The task is to find, among 13 films with (110) faces, one whose work function is 3.66 eV to within 0.06 eV. Each candidate is calculated in turn with vdW-DF-C09 in SIESTA.

From earlier calculations we already know the mean nearest-neighbour distance of every candidate. These values are collected in the following table.

| candidate | crystal structure | film | mean nearest-neighbour distance (Å) |
|---|---|---|---|
| MoSi2(110) | I4/mmm | 13.5 Å | 2.563 |
| Li4Cd2CuAg(110) | – | 9 Å, Cu at the surface | 2.642 |
| Li4Cd2AgHg(110) | – | 9 Å, Hg at the surface | 2.809 |
| V4Co5Si6(110) | – | 9 Å, V at the surface | 2.297 |
| TiTaAl2Ag4(110) | – | 8 Å, Ta at the surface | 2.691 |
| Li2CdAg(110) | – | 9 Å, Ag at the surface | 2.758 |
| Co5Mo4Si6(110) | – | 9 Å, Mo at the surface | 2.310 |
| CoSi2(110) | – | 9 Å, Si at the surface | 2.306 |
| InNi2Sn(110) | Heusler | 4.5 Å | 2.663 |
| Ga4Ni3(110) | C2/m | 10.9 Å | 2.392 |
| TiAlAg2(110) | – | 8 Å, Ti at the surface | 2.741 |
| Li4Cd2AgAu(110) | – | 9 Å, Au at the surface | 2.734 |
| V(110) | bcc | 12.6 Å | 2.502 |

For films with (110) faces, earlier results suggest that the work function tends to be smaller when the mean nearest-neighbour distance is larger. We let this guide the search.

We start with InNi2Sn(110). The calculation gives 4.44 eV. This is too high, so we turn to a crystal with a larger mean nearest-neighbour distance: Li4Cd2AgHg(110), with 2.809 Å. It gives 3.29 eV. The linear estimate from the last two results is a mean nearest-neighbour distance of about 2.762 Å. We take Li2CdAg(110), whose mean nearest-neighbour distance of 2.758 Å is nearest, and obtain 3.42 eV. The value falls short, which points to a crystal with a smaller mean nearest-neighbour distance. For TiTaAl2Ag4(110) (mean nearest-neighbour distance 2.691 Å) the calculation yields 4.37 eV. Drawing a straight line through the last two points, we expect the target near a mean nearest-neighbour distance of 2.741 Å. The closest remaining candidate is TiAlAg2(110), at 2.741 Å, which yields 4.09 eV. Let us take stock. The rule behind the search, applied to the results we have, says the wanted crystal should have a mean nearest-neighbour distance from 2.741 Å to 2.758 Å. Checking the untried candidates shows that none has a value there. The search therefore finishes without a match, and the closest result is still Li2CdAg(110)'s, at 3.42 eV.